**SiC (zinc blende): determination of the biaxial strain in the (110) plane required for a specified density**

This memo sets out a search for the biaxial strain in the (110) plane giving SiC (zinc blende) a density of 3.43 g/cm³ within 0.02 g/cm³, using PBE+D4 calculations in CP2K. Only the settings -3, -1.5, 0, +1.5 and +3 % are available for calculation.

The first run, at 0 %, gives 3.25 g/cm³.

The value so far is too low. Since stretching a crystal usually lowers its density, the next setting is −3 %, on the side this indicates. It gives 3.42 g/cm³.

This is within tolerance of the target, so the search ends after two runs.